This search goes through 11 crystals that contain phosphorus one at a time, calculating the density with r2SCAN in VASP, until one reaches 4.76 g/cm³ within 0.20 g/cm³. Each candidate's mean atomic mass, already known, is given below.

| candidate | structure | mean atomic mass (u) |
|---|---|---|
| SbP | P4/mmm | 76.4 |
| Ga4P3N | Amm2 | 48.2 |
| NaFe2P2 | P-3m1 | 39.3 |
| WP | Pnma | 107.4 |
| Ga4AsP3 | P3m1 | 55.8 |
| ZnGeP2 | I-42d | 50.0 |
| PtP | zinc blende | 113.0 |
| In3P2N | P3m1 | 70.1 |
| NiP | zinc blende | 44.8 |
| SnP2 | rutile | 60.2 |
| GaIn3P4 | P-43m | 67.3 |

For crystals that contain phosphorus, earlier results show that a higher mean atomic mass mostly goes with a higher density. The choice of candidate follows this. Starting with SnP2, we obtain 4.06 g/cm³. Since the value falls short, we chose GaIn3P4, with a higher mean atomic mass of 67.3 u, and obtained 4.60 g/cm³. This is the crystal sought, so the search ends here.